### Finding the pressure that sets the lattice parameter a of Al8Co3Ni2Cu3 (Pmm2)

Which pressure brings the lattice parameter a of Al8Co3Ni2Cu3 (Pmm2) to 2.76 Å? We accept results within 0.01 Å. Each run is done with SevenNet at the SevenNet-0 level. Only the settings 0, 5, 10 and 20 GPa are available for runs.

Run 1 is at 10 GPa and gives 2.81 Å. The search stands at a value that is too high. It is known that pressure usually shortens the lattice parameters. Following that, the next setting is 20 GPa. It gives 2.76 Å. That is close enough to 2.76 Å. We stop after two runs.